This search asks which of 12 crystals of space group R-3m reaches a minimum optical phonon frequency of 249.17 cm⁻¹, within 5.00 cm⁻¹. The minimum optical phonon frequency is computed for a single candidate at each step, with r2SCAN in the unnamed code.

From earlier calculations we already know the volume per atom of each candidate:

```
candidate,volume per atom (Å³)
In4C3,16.959
ZrVC2,10.889
AlIn,21.317
HfNbB2,13.059
Al4C3,11.457
ScGaN2,10.367
BaHgS2,39.034
Ga4C3,12.327
BaHgSe2,44.079
KYS2,25.884
Ta2Al3Co,14.525
LiCoO2,7.940
```

We let earlier results for crystals of space group R-3m guide the choice. In those, the ones with a larger volume per atom mostly have a lower minimum optical phonon frequency. First up is In4C3. Its minimum optical phonon frequency is 65.14 cm⁻¹. Since the result is below the target, we pick a crystal with a smaller volume per atom, namely ScGaN2 (10.367 Å³). It gives 138.16 cm⁻¹. That is too low, so the next candidate should have a smaller volume per atom: LiCoO2, with 7.940 Å³. It gives 248.11 cm⁻¹. That lies close enough to 249.17 cm⁻¹, so this is the crystal the search was meant to find.